The task is to find the strain along [001] under uniaxial stress that brings the mean nearest-neighbour distance of Al3Cu4 (I4/mmm) to 2.5200 Å, within 0.0004 Å, using r2SCAN in VASP. Before guessing, remember that the setting can only be -1, -0.5, 0, +0.5 and +1 %, because those are the runs we are able to do.

First we try 0 %, which gives 2.5177 Å. Here is the reasoning. The value is too low, and stretching a crystal usually moves its atoms apart. Following that, we pick +0.5 % and get 2.5201 Å. Here the result is inside the tolerance, and the search is done after two runs. To get exactly 2.5200 Å, interpolation between the runs suggests about +0.479 %.